Identifying a crystal among crystals that contain indium with a required Young's modulus

The aim is to find, among 11 crystals that contain indium, a crystal whose Young's modulus is 52 GPa to within 6 GPa. Candidates are calculated one after another using SevenNet-l3i5 in SevenNet 0.13.0.

Previous calculations give the following mean nearest-neighbour distances for the candidates.

```
candidate   structure  mean nearest-neighbour distance (Å)
AlInMo6          Pm-3                                 2.53
Eu3In2O5F2     I4/mmm                                 2.30
BaSrTaInO6      F-43m                                 2.21
Al4InN5          R-3m                                 2.08
In3AsP2         I-4m2                                 2.60
Ga2InAs3       P6_3mc                                 2.54
Al2GaIn5P8       Fmm2                                 2.46
AlGa4InSb6       P3m1                                 2.71
Ga2In3As5          C2                                 2.55
In5As4N            Cm                                 2.49
Sc3InN          Pm-3m                                 2.42
```

Among crystals that contain indium, a larger mean nearest-neighbour distance has in earlier results mostly gone together with a lower Young's modulus. The search makes use of this tendency.

The search starts with AlInMo6, and the result is 193 GPa.

The last value being too high, AlGa4InSb6 follows, with a larger mean nearest-neighbour distance of 2.71 Å. It returns 42 GPa.

Since the value falls short of the target, the next candidate has a smaller mean nearest-neighbour distance. This is In3AsP2 (2.60 Å), which yields 75 GPa.

The search is concluded without success. On the evidence so far, and following the rule that directed the search, a mean nearest-neighbour distance between 2.60 Å and 2.71 Å would be required. No candidate yet untried lies in that interval. The result nearest to it was 42 GPa, obtained for AlGa4InSb6.